Finding the biaxial strain in the (001) plane that gives YCrO3 (Pnma) a desired volume per atom

Suppose we need the volume per atom of YCrO3 (Pnma) to be 11.20 Å³, within 0.03 Å³. Calculations with PET-OMat-S in UPET tell us which biaxial strain in the (001) plane achieves this. Calculations are available only at the following settings: -1.5, 0, +1.5 and +3 %.

The search opens with a run at 0 %, which gives 11.38 Å³.

The value so far is too high. Since stretching a crystal usually gives it more volume, the next setting to try is −1.5 %, which gives 11.18 Å³.

Since this agrees with 11.20 Å³ within the tolerance, the search is complete after two runs.

For reference, an interpolation between the runs gives about −1.35 % for exactly 11.20 Å³.